Finding the number of layers that gives GaSe (P6_3/mmc) its wanted ionisation energy

At which number of layers does the ionisation energy of GaSe (P6_3/mmc) reach 5.34 eV, within 0.03 eV? Calculations with PBE+D3(BJ) in Quantum ESPRESSO 7.5 answer this. Only the settings 1, 2, 3 and 4 layers are available for a run, and the search stays within them.

We start at 2 layers and obtain 5.47 eV.

We need a second point, because the value is too high and one run does not show the way. At 3 layers we get 5.32 eV. With this value inside the tolerance, no further run is needed.